Exercise: at which share of Si replaced by Ga does the lattice parameter b of CoNi2PtSi4 (Pm) reach 3.280 Å, within 0.004 Å? We answer this with PBEsol calculations in VASP. Consider only 0, 6.25, 12.5 and 25 %, since runs at any other setting are not possible here.

Start with 6.25 %. The result is 3.334 Å. The first value lies above the target. A second run at 12.5 % is needed to find the direction, and it yields 3.278 Å. The tolerance is satisfied, and the search is complete. Interpolated between the runs, the setting for exactly 3.280 Å is about 12.28 %.